Matching a wanted ionisation energy within films with (100) faces

Using Quantum ESPRESSO with PBEsol, we calculate the ionisation energy of 15 films with (100) faces one by one until one comes to 5.31 eV, within 0.10 eV. The table lists the band gap for each candidate, taken from earlier calculations.

```
candidate        crystal structure                    film  band gap (eV)
ZnTl2GeSe4(100)              I-42m                   7.9 Å            0.8
CsSrBr3(100)                  Pnma                   8.4 Å            4.2
In2BAs3(100)                  Imm2                   5.9 Å            0.3
Sc2O3(100)                    C2/m                   5.6 Å            3.8
Ga3In2As5(100)                  C2                   9.2 Å            0.7
ZnSn2O3(100)                  C2/m                   8.9 Å            1.9
HfTiO4(100)                 Pmn2_1                   3.9 Å            4.4
SnPb4Se5(100)               I4/mmm                   4.3 Å            1.3
TaNO(100)                     C2/m                   6.2 Å            2.4
Ga2In3P5(100)                I-4m2                   8.0 Å            1.1
Sc2AlIn2N5(100)                  –  9 Å, Al at the surface            0.2
In3AsN2(100)                  Imm2                   3.7 Å            1.4
CsInSe3(100)                P2_1/c                   8.0 Å            1.8
CdPbSe2(100)                Pmn2_1                   6.1 Å            0.8
NbCrO4(100)                  I-4m2                   7.7 Å            0.3
```

Earlier results for films with (100) faces show that those with a larger band gap mostly have a higher ionisation energy. This guides the choice of candidates.

The calculation for Ga3In2As5(100), the first candidate, yields an ionisation energy of 4.68 eV. Too low. The next choice is In3AsN2(100), whose band gap of 1.4 eV is larger, and its result is 5.25 eV. The result is close enough to 5.31 eV, and this crystal completes the search.